The aim is to find the biaxial strain in the (100) plane at which the mean nearest-neighbour distance of LaLuY2O6 (Cm) reaches 2.252 Å, within 0.001 Å. This is determined with PBE calculations in VASP. Runs are available at -0.75, 0, +0.75 and +1.5 % and at no intermediate or further settings.

At 0 %, the first calculation gives 2.241 Å.
So far the result is too low. From physics, stretching a crystal usually moves its atoms apart. Accordingly, +1.5 % was run next, and it gave 2.252 Å.
This is within the tolerance, so the search ends after two runs.